# Picking from crystals of space group Cmmm that contain germanium by longitudinal speed of sound

Among 11 crystals of space group Cmmm that contain germanium I want to find one with a longitudinal speed of sound of 5.279 km/s, within 0.200 km/s. The longitudinal speed of sound is computed with PET-OMAD-S in UPET for one candidate after another. For each candidate the volume per atom is already available from earlier calculations. I list them here.

| candidate | volume per atom (Å³) |
|---|---|
| BaHfInGe2 | 24.3 |
| WMoSi2Ge2 | 14.1 |
| Si2GeSnO8 | 9.3 |
| Li7Ge2 | 14.8 |
| Si3GeO8 | 8.2 |
| WSiGe | 14.1 |
| Pt6Si2Ge | 15.6 |
| ZrGeO4 | 11.1 |
| TaWSi2Ge2 | 14.6 |
| TiNbGe2 | 16.1 |
| Pt4SiGe | 15.8 |

Earlier results tell me that, for crystals of space group Cmmm that contain germanium, the longitudinal speed of sound mostly goes down when the volume per atom goes up. This guides which candidate I try next. Starting with TaWSi2Ge2, I get 5.771 km/s. Since the value lies above the target, I choose a crystal with a larger volume per atom. This is Pt4SiGe (15.8 Å³), which gives 4.204 km/s. Drawing a straight line through the two latest points, I expect the target at a volume per atom of about 15.0 Å³. I take Li7Ge2, at 14.8 Å³, the nearest one left, and obtain 5.135 km/s. Li7Ge2 meets the target of 5.279 km/s with 5.135 km/s, after three runs.